Calculations with GFN1-xTB in tblite are used to find the share of Se replaced by S that brings the mean nearest-neighbour distance of WSe2 (single layer) to 2.4153 Å, within 0.0050 Å. Calculations are available only at the following settings: 0, 25, 50, 75 and 100 %.

The first run, at 50 %, gives 2.4561 Å. The value is too high. With only one run the direction is unknown, so a second run follows at 0 %, giving 2.5234 Å. By a linear estimate, the target lies at about 80 %. The next run uses the nearest available setting, 75 %, and gives 2.4351 Å. A straight line through the two latest runs gives about 92 %. Rounded to the nearest setting, 100 %, the run yields 2.4172 Å. With this value inside the tolerance, the search is complete after four runs.

All runs, in the order performed, are collected in the table below.

```json
[
  {"share replaced (%)": 50, "mean nearest-neighbour distance (Å)": 2.4561},
  {"share replaced (%)": 0, "mean nearest-neighbour distance (Å)": 2.5234},
  {"share replaced (%)": 75, "mean nearest-neighbour distance (Å)": 2.4351},
  {"share replaced (%)": 100, "mean nearest-neighbour distance (Å)": 2.4172}
]
```